Calculations with PBEsol in the unnamed code were used to find the biaxial strain in the (10-10) plane giving AlAgO2 (R-3m) a band gap of 1.32 eV, within 0.01 eV. No runs were possible between or beyond the listed settings, which were 0, +0.8, +1.6 and +2.4 %.

The run at 0 % came first and gave 1.50 eV. With the first run already at the end of the available settings and its result too high, only one side was left to search. The run at +0.8 % followed and gave 1.41 eV.

A linear estimate from the last two runs put the target at about +1.60 %. The run was made at +1.6 %, the nearest available, and gave 1.32 eV. The value lay within the tolerance, which ended the search.

The following table lists the runs in the order they were made.

| strain (%) | band gap (eV) |
|---|---|
| 0 | 1.50 |
| 0.8 | 1.41 |
| 1.6 | 1.32 |